Which of 10 crystals of two elements has a density of 4.0 g/cm³, within 0.2 g/cm³? To answer this, candidates are calculated one after another using PBE+MBD in VASP 6.6.1.

The search is guided by the mean atomic mass, which is already known for all candidates:

| candidate | mean atomic mass (u) |
|---|---|
| BN (zinc blende) | 12 |
| HgS (zinc blende) | 116 |
| CoO (WC type) | 37 |
| ZnS (zinc blende) | 49 |
| Mg3Sb2 (P-3m1) | 63 |
| WCl6 (R-3) | 57 |
| HgTe (zinc blende) | 164 |
| AlCl (rock salt) | 31 |
| PtS2 (CdI2 type) | 86 |
| HgSe (zinc blende) | 140 |

Previous results show a tendency, within crystals of two elements, for a higher mean atomic mass to go with a higher density. This informs the order in which candidates are examined.

Starting with HgTe gives a density of 7.6 g/cm³. With the value above the target, a candidate with a lower mean atomic mass is needed, and PtS2 (86 u) gives 7.7 g/cm³. The result for PtS2 moved away from the target, against the rule of thumb, so the mean atomic mass is evidently not the only factor. The search continues. Since the result is above the target, BN is chosen next for its lower mean atomic mass of 12 u. Its result is 3.5 g/cm³. Linear estimate from the last two results: mean atomic mass about 21 u. Closest remaining candidate: AlCl, at 31 u. Result: 1.9 g/cm³. The rule of thumb fails for AlCl, whose result lies further from the target, so the mean atomic mass cannot be all that matters. The search continues from here. With the value below the target, a candidate with a higher mean atomic mass is needed, and Mg3Sb2 (63 u) gives 4.2 g/cm³. The result is within tolerance of the target, which identifies this as the crystal sought.